Take GeS2 (Ibam). We change its biaxial strain in the (001) plane until the effective hole mass is 1.597 mₑ, within 0.020 mₑ. The calculations are r2SCAN+D3(BJ), done in the unnamed code. Nothing between the listed points is computed. The available settings are -2.4, -1.2, 0, +1.2 and +2.4 %.

At +2.4 %, the first run gives 2.094 mₑ. With the extreme setting yielding an excessive value in the first run, the remaining candidates all lie on a single side. The subsequent calculation at +1.2 % returns 1.971 mₑ. Draw a straight line through the last two runs. It hits the target at about −2.4 %. The nearest setting we can use is −2.4 %, and it gives 1.601 mₑ. This meets the target 1.597 mₑ within the tolerance. No more runs are needed.